# Finding a wanted density of states near the Fermi level among films that contain titanium

The search covers 13 films that contain titanium, with the goal of a density of states near the Fermi level of 0.520 states/eV per atom to within 0.020 states/eV per atom. Candidates are calculated one by one with PBEsol as implemented in GPAW.

The following table summarizes the mean nearest-neighbour distance of the candidates, as obtained in earlier calculations.

| candidate | crystal structure | film | mean nearest-neighbour distance (Å) |
|---|---|---|---|
| Ti2FeS4(001) | C2/m | 10.1 Å | 2.269 |
| ZrTiSi3Ge(100) | C2 | 6.5 Å | 2.551 |
| TiGaSb(100) | Fdd2 | 6.6 Å | 2.668 |
| HfTi2(11-20) | P-6m2 | 11.6 Å | 2.733 |
| TiMoSi2(010) | P-6m2 | 4.4 Å | 2.485 |
| Ti3AlSi2(100) | – | 10 Å, Al at the surface | 2.470 |
| Ti2NbAl3(10-10) | P-3m1 | 3.9 Å | 2.672 |
| TiO(11-20) | – | 8 Å, Ti at the surface | 2.068 |
| TiGe2(001) | Fddd | 10.9 Å | 2.613 |
| TiAl2(010) | Pmmn | 7.5 Å | 2.750 |
| TiMoSi4(110) | F222 | 8.1 Å | 2.480 |
| TiC(110) | rock salt | 7.6 Å | 2.099 |
| Ti2CuRu(110) | P4/mmm | 6.5 Å | 2.556 |

In earlier results for films that contain titanium, those with a larger mean nearest-neighbour distance mostly had a higher density of states near the Fermi level. The search relies on this trend when choosing candidates. The first calculation is made for TiC(110) and yields 0.427 states/eV per atom. Because the last result is too low, the search moves to a crystal with a larger mean nearest-neighbour distance, namely Ti2FeS4(001) (2.269 Å). The result is 0.529 states/eV per atom. This is close enough to the target of 0.520 states/eV per atom, and the search among the crystals ends here.